Among 13 crystals of two elements, I look for one with a band gap of 2.06 eV, allowing 0.20 eV either way. Each candidate is calculated separately with RPBE+D4 in VASP 6.6.1. The following list shows the mean atomic mass of all candidates, which is available before the search begins.

| candidate | structure | mean atomic mass (u) |
|---|---|---|
| CdTe | rock salt | 120.0 |
| BN | P6_3/mmc | 12.4 |
| ScAl3 | Cu3Au type | 31.5 |
| SnSe2 | CdI2 type | 92.2 |
| AgBr | rock salt | 93.9 |
| WS2 | P6_3/mmc | 82.7 |
| GaSb | zinc blende | 95.7 |
| BeTe | zinc blende | 68.3 |
| SnTe | rock salt | 123.2 |
| SnO2 | rutile | 50.2 |
| MoTe2 | P2_1/m | 117.0 |
| GaN | wurtzite | 41.9 |
| NaF | rock salt | 21.0 |

For crystals of two elements, earlier results suggest that the band gap is mostly smaller where the mean atomic mass is higher. I let this guide the search.

I start with BN, whose band gap comes out as 4.21 eV.

Since the value is too high, I choose a crystal with a higher mean atomic mass, namely SnO2 at 50.2 u. Its result is 0.92 eV.

A linear estimate based on the last two results points to a mean atomic mass of about 37.1 u. With 41.9 u, GaN is the closest candidate left. It gives 2.07 eV.

This crystal meets the requirement, so no further candidates need to be checked.